Volume per atom across crystals of space group Cmmm: searching for a target value

We have 10 crystals of space group Cmmm and want the one whose volume per atom is 10.501 Å³, give or take 0.100 Å³. Each candidate is calculated separately with LDA in VASP 6.6.1. The mean atomic mass is already known for every candidate, as listed below.

```
candidate,mean atomic mass (u)
VW,117.4
TiAl2,33.9
Ni2CuRu,70.5
MnNi2Cu,59.0
ZrTiO4,33.8
Sc7AlN8,28.4
Sc7InN8,33.8
VCrO4,27.8
Zr2HfPb3O9,75.1
Sc7GaN8,31.0
```

Among crystals of space group Cmmm, a higher mean atomic mass has mostly gone together with a larger volume per atom in earlier results, and we can use that to pick candidates. The first candidate is Ni2CuRu, and its volume per atom comes out at 11.146 Å³. The result is above the target, so I moved to a crystal with a lower mean atomic mass, namely MnNi2Cu (59.0 u). That gives 10.539 Å³. So this crystal is the one, found after two runs.